Sought is a crystal among 14 crystals that contain sulfur whose effective electron mass is 0.26 mₑ (within 0.01 mₑ). Candidates are calculated one after the other with mBEEF, using VASP 6.6.1.

For reference, minimum direct gap is listed below for all candidates, taken from calculations made earlier.

```
candidate            minimum direct gap (eV)
ZnAlSbS (R3m)                            0.5
ZnBeS2 (I-42d)                           4.0
MgCu2SiS4 (I-42m)                        2.4
Ba2MgS3 (P-3m1)                          3.2
BeAg2GeS4 (I-4)                          2.1
NaGaSnS4 (I-4)                           3.0
LiGaSnS4 (I-4)                           2.8
HfSnS4 (I-4)                             2.1
LiAlS2 (P6_3/mmc)                        3.1
AgGaS2 (I-42d)                           1.6
MgPb2S3 (P-3m1)                          1.4
GaAgSnS4 (I-4)                           1.9
GaAuSnS4 (I-4)                           1.3
CdCu2SiSe2S2 (Fmm2)                      1.2
```

Previous calculations on crystals that contain sulfur mostly show a larger effective electron mass for those with a larger minimum direct gap. The search was guided accordingly.

MgCu2SiS4 is calculated first, and its effective electron mass comes out as 0.30 mₑ.

Too high a value is found, so the search moves to a smaller minimum direct gap. For BeAg2GeS4, with 2.1 eV, 0.26 mₑ is obtained.

Since the result lies within the tolerance of the target, the search among the crystals is ended here, after two runs.